# Log: volume per atom of Hf3PbSe8 (Cmmm) as a function of strain along [010] under uniaxial stress

Question for this entry: at which strain along [010] under uniaxial stress does the volume per atom of Hf3PbSe8 (Cmmm) come to 27.004 Å³ (within 0.020 Å³)? I answer it with PBEsol runs in VASP. The settings open to me are -1.5, -0.75, 0, +0.75 and +1.5 %, and nothing else.

At −0.75 % the result is 26.636 Å³. The current value is too low, and stretching a crystal usually gives it more volume. That points me to +0.75 %, which came out at 26.877 Å³. The linear estimate from the last two runs is about +1.54 %. I used +1.5 %, the closest setting, and got 27.006 Å³. Good enough: the result is within tolerance, and I made three runs in total.